**Selecting from films with (010) faces by net spin moment per atom**

Calculations with r2SCAN in the unnamed code are used to find which of 11 films with (010) faces has a net spin moment per atom of 2.016 μB to within 0.060 μB, treating one candidate at a time. The crystal structures had been relaxed with PBEsol beforehand.

For each candidate, the density of states near the Fermi level has already been calculated. The values are as follows.

| candidate | crystal structure | film | DOS within 0.2 eV of the Fermi level (states/eV per atom) |
|---|---|---|---|
| TiRuO4(010) | – | 13 Å, O at the surface | 0.336 |
| Co2Pd4Si3(010) | Amm2 | 20.6 Å | 0.447 |
| Mn2Fe3Ni5B10(010) | – | 7 Å, Mn at the surface | 0.430 |
| Ti2Ru2SO7(010) | – | 13 Å, S at the surface | 0.518 |
| HfVO4(010) | – | 13 Å, O at the surface | 0.172 |
| MnFeP2(010) | Pmn2_1 | 15.5 Å | 0.547 |
| MnCrAs2(010) | – | 12 Å, Cr at the surface | 0.563 |
| Fe3CoNiPd(010) | Cm | 5.4 Å | 0.790 |
| MnCoP(010) | Pnma | 3.4 Å | 0.725 |
| Y2Mn2AlSb(010) | Amm2 | 7.9 Å | 0.671 |
| VWMo3C5(010) | – | 14 Å, V at the surface | 0.226 |

Earlier results for films with (010) faces show that those with a higher density of states near the Fermi level mostly have a larger net spin moment per atom. This guides the choice of candidates.

1. The first candidate is Mn2Fe3Ni5B10(010), with a calculated net spin moment per atom of 0.580 μB.
2. The result lies below the target. Moving to a higher density of states near the Fermi level, the next candidate is Fe3CoNiPd(010) (0.790 states/eV per atom), which gives 1.995 μB.

The result matches the target of 2.016 μB within the tolerance, so this crystal is the one sought, found after two runs.